Calculations with PBE in the unnamed plane-wave code search 8 crystals that contain europium for an elastic constant C44 of 8 GPa, within 1 GPa, one candidate at a time. The table below collects the formation energy of every candidate, taken from earlier calculations.

```
candidate	formation energy (eV/atom)
Eu2TeS (P4/mmm)	-1.8359
SrEu3O4 (Pm-3m)	-2.7600
Eu3Te2S (P-3m1)	-1.8291
BaEu3O4 (Pm-3m)	-2.6484
CaEu (WC type)	0.0037
BaEuSi4 (P-3m1)	-0.4359
Eu3CdO4 (Pm-3m)	-2.3594
Eu3CoO4 (Pm-3m)	-2.2148
```

Earlier results for crystals that contain europium show that those with a higher formation energy mostly have a lower elastic constant C44, and this guides the choice of the next candidate.

The search starts with SrEu3O4, whose elastic constant C44 comes out at 56 GPa. That is too high, so the next candidate has a higher formation energy: BaEuSi4, at -0.4359 eV/atom. It gives 52 GPa. The value lies above the target, and CaEu, with a higher formation energy of 0.0037 eV/atom, comes next. The calculation yields 8 GPa. This crystal fits the target of 8 GPa, and the search concludes after three runs in total.